This search asks which pressure gives Si4Ge5Sn2C (Cm) a lattice parameter a of 20.42 Å, within 0.02 Å. The calculations are done with PBE in SIESTA. Runs can be done at 0, 2, 4 and 6 GPa, but not at any setting in between or beyond.

Our starting point is 0 GPa, which gives 20.89 Å. So far the value is too high. Since pressure usually shortens the lattice parameters, the next setting to try is 4 GPa, which gives 20.56 Å.

Drawing a straight line through the last two points puts the target near 5.7 GPa, so we run at 6 GPa, the closest setting available, and get 20.41 Å. This lies within the tolerance, and we stop here after three runs.